Selecting among crystals that contain aluminium a crystal with a chosen mean nearest-neighbour distance

We wish to identify which of 11 crystals that contain aluminium comes within 0.0100 Å of a mean nearest-neighbour distance of 2.0929 Å. Each candidate is calculated separately in ABINIT with PBEsol. Before we begin, we collect the known values of mean atomic mass for all candidates in a table.

| candidate | structure | mean atomic mass (u) |
|---|---|---|
| GaAlN2 | P4/mmm | 31 |
| AlAg | NiAs type | 67 |
| Al2InN3 | P-3m1 | 35 |
| VAlFe2 | Heusler | 47 |
| AlB2Sb2P | I-4m2 | 54 |
| YAlInN3 | C2/m | 45 |
| AlBPN | P3m1 | 21 |
| Sc3AlGa4P8 | Fmm2 | 43 |
| GaAlP2 | P-4m2 | 40 |
| AlGa3P4 | I-42m | 45 |
| Sr2AlSbO6 | Fm-3m | 42 |

To choose among the candidates, we can draw on earlier results for crystals that contain aluminium. In these, crystals with a higher mean atomic mass mostly have a larger mean nearest-neighbour distance.

For the first run we choose Sc3AlGa4P8, and obtain 2.4042 Å.

This is too high, so we next choose a crystal with a lower mean atomic mass: GaAlN2, whose mean atomic mass is 31 u. It gives 2.0694 Å.

A straight line through the last two results places the target at a mean atomic mass of about 32 u. Of the remaining candidates, Al2InN3 comes nearest, with 35 u, and it gives 2.0965 Å.

This crystal therefore meets the target of 2.0929 Å, and the search is complete. It took three runs.